This search seeks the pressure for which PbSe (rock salt) has a mean nearest-neighbour distance of 3.03 Å, with a tolerance of 0.01 Å. Each run is a PBE calculation performed in Quantum ESPRESSO. Within this study, a crystal can be evaluated at 0, 2, 4 and 6 GPa only.

The first run, at 0 GPa, gives 3.11 Å.

So far the value is too high. It is known that pressure usually brings the atoms closer together. The search therefore moves to 2 GPa, and the result is 3.07 Å.

A linear estimate from the two latest runs gives approximately 4.0 GPa. The nearest available setting is 4 GPa, where the result is 3.03 Å.

This is within the tolerance around the target, and no further runs are needed. The search required three runs in total.